Searching among films that contain gallium for a target electron affinity

Which of 11 films that contain gallium has an electron affinity of 4.165 eV, to within 0.040 eV? We calculate the electron affinity with PBE0@PBE in GPAW, one candidate at a time. The crystal structures had been relaxed beforehand with a different method, PBEsol. From earlier calculations, the candidates have these values of band gap:

```
candidate	crystal structure	film	band gap (eV)
Ga5B2N7(110)	–	11 Å, B at the surface	3.3
GaAs(10-10)	wurtzite	13.9 Å	2.1
Ga5SbAs4(100)	Imm2	8.1 Å	2.1
CsGaSe3(010)	P2_1/c	12.8 Å	3.6
Al3GaP4(010)	Cm	3.9 Å	3.6
GaP(10-10)	–	10 Å, P at the surface	2.8
Ga5In3Sb2N10(11-20)	–	8 Å, Sb at the surface	3.0
Ga2SbP(10-10)	–	8 Å, P at the surface	1.9
Ga3InP4(010)	Cm	5.9 Å	1.7
GaIn2P3(11-20)	P3m1	6.1 Å	1.8
Li2Ga2TeS3(11-20)	–	8 Å, Te at the surface	3.4
```

Earlier results for films that contain gallium show that those with a larger band gap mostly have a smaller electron affinity. This guides the choice of the next candidate. The search begins with GaAs(10-10), which gives 3.452 eV. Too low. The next candidate, Ga3InP4(010), has a smaller band gap (1.7 eV) and gives 4.357 eV. Fitting a straight line to the last two results gives a band gap of about 1.8 eV for the target. The best match left is GaIn2P3(11-20), with 1.8 eV, and it gives 4.194 eV. That matches 4.165 eV within the tolerance, so this crystal is the one sought, found after three runs.